To find which of 8 crystals of space group Imm2 that contain nitrogen had a bulk modulus of 263.6 GPa (tolerance 7.0 GPa), I calculated the bulk modulus candidate by candidate using UPET with PET-OMat-S.

The table below lists the formation energy of each candidate, taken from earlier calculations.

| candidate | formation energy (eV/atom) |
|---|---|
| Ga5AsP3N | −0.290 |
| HfMoN2 | −0.977 |
| HfTi2Nb2C2N3 | −1.168 |
| Al3AsPN | −0.590 |
| HfCrN2 | −1.004 |
| HfNb2CN2 | −1.108 |
| HfWN2 | −0.860 |
| GaFe2N3 | −0.072 |

Earlier results for crystals of space group Imm2 that contain nitrogen showed that those with a higher formation energy mostly had a lower bulk modulus, so I used that to guide the choice.

First I calculated Ga5AsP3N. Its bulk modulus was 82.0 GPa.

Too low, so I moved to a lower formation energy and tried HfTi2Nb2C2N3, whose formation energy is −1.168 eV/atom. The result was 266.3 GPa.

After two runs, HfTi2Nb2C2N3 gave 266.3 GPa, which was within tolerance.